The question was which of 12 crystals that contain gallium has a Young's modulus of 87.67 GPa, within 7.00 GPa. I calculated the Young's modulus one candidate at a time with PET-OMAD-S in UPET 0.3.1.

Earlier calculations already give the mean nearest-neighbour distance of every candidate, listed below.

```
candidate    structure  mean nearest-neighbour distance (Å)
GaIn3Sb3As        Pmm2                               2.7011
Ga3InTl4Se8      P-42m                               2.6567
Ga3In2SbAs4        R3m                               2.5055
Ga4C3             R-3m                               2.0087
Ga3NiRu2         P-3m1                               2.5305
Al2GaInP4        P-42m                               2.3915
GaAlN2          Pmn2_1                               1.9095
GaInN2          Pmc2_1                               2.0008
TiAlGa          I4_1md                               2.6722
Ga4In3N7           R3m                               1.9938
Al3Ga2SbAs4        R3m                               2.4733
GaCuBTe4           I-4                               2.3759
```

Among crystals that contain gallium, a larger mean nearest-neighbour distance has mostly gone with a lower Young's modulus in earlier results. That steered which candidate I picked next.

I started with GaInN2, which gave 186.16 GPa.

To bring the value down, I chose Al2GaInP4, with a larger mean nearest-neighbour distance of 2.3915 Å, and it gave 97.91 GPa.

Going by a straight line through the last two results, a mean nearest-neighbour distance of about 2.4368 Å should hit the target. That made Al3Ga2SbAs4, with 2.4733 Å, the next choice, and it gave 84.06 GPa.

That puts it within the tolerance, so I stopped the search with this crystal.